Calculations with PBE in ABINIT determine the strain along [100] under uniaxial stress that brings the mean nearest-neighbour distance of MgZnO2 (P4/mmm) to 2.1203 Å within 0.0020 Å. Runs are possible only at -4.5, -3, -1.5 and 0 %.

At 0 % the value is 2.1443 Å. As stretching a crystal usually moves its atoms apart, a value that is too high points to -3 %. That run gives 2.1201 Å. Done: -3 %, 2.1201 Å, after two runs. Interpolating between runs gives about -2.98 % for exactly 2.1203 Å.